Goal: a lattice parameter a of 7.6298 Å ± 0.0030 Å for TaNbO5 (C2/m), by varying the pressure. Calculations: PBEsol, VASP. The calculations can be run at 0, 2, 4 and 6 GPa and at no other setting.

A first run at 0 GPa yields 7.6775 Å.

Because pressure usually shortens the lattice parameters, a value that is too high calls for 4 GPa. Result: 7.6307 Å.

The result is close enough to 7.6298 Å, so the search is complete after two runs.